The task is to find, among 9 crystals of space group Im-3m, the one with a Young's modulus of 30.40 GPa within 3.00 GPa. Calculations with PET-MAD-S 1.6 in UPET treat the candidates one by one.

For each candidate, the volume per atom is already known from earlier calculations:

\begin{tabular}{lr}
\hline
candidate & volume per atom (Å³) \\
\hline
Ga3Ir4Si & 13.64 \\
Mg4AgAu3 & 17.62 \\
Cs3RbI4 & 47.48 \\
Cs3RbCl4 & 34.48 \\
Li7Mg & 21.12 \\
Cs3RbBr4 & 39.39 \\
Cs3RbF4 & 23.07 \\
Ta7Nb & 18.17 \\
Al4CoRu3 & 12.85 \\
\hline
\end{tabular}

Earlier results for crystals of space group Im-3m show that those with a larger volume per atom mostly have a lower Young's modulus. This guides the choice of candidates.

Cs3RbBr4 comes first and gives 23.60 GPa.

The result falls short of the target. The search moves to a smaller volume per atom and takes Cs3RbCl4 (34.48 Å³), which gives 30.13 GPa.

With this match, the search concludes after two runs.